Our goal is a strain normal to the plane of -2.893 % for FeNi (P4/nmm), within 0.300 %, and the setting we can change is the biaxial strain in the (110) plane. We find it by running PBE calculations in Quantum ESPRESSO 7.5. The settings available to us are limited to -2, -1, +1 and +2 %, so the search has to stay within these values.

We begin at -1 %. This first run gives 1.559 %.
At this point the result is too high. Here a basic fact helps us: a crystal that is stretched in a plane usually gets thinner across it. Following it, we choose +1 % for the next run and obtain -1.532 %.
The last two runs define a straight line, and that line reaches the target near +1.9 %. The closest setting on offer is +2 %. It gives -3.101 %.
That result lies within the tolerance, and we can stop here. The search took three runs.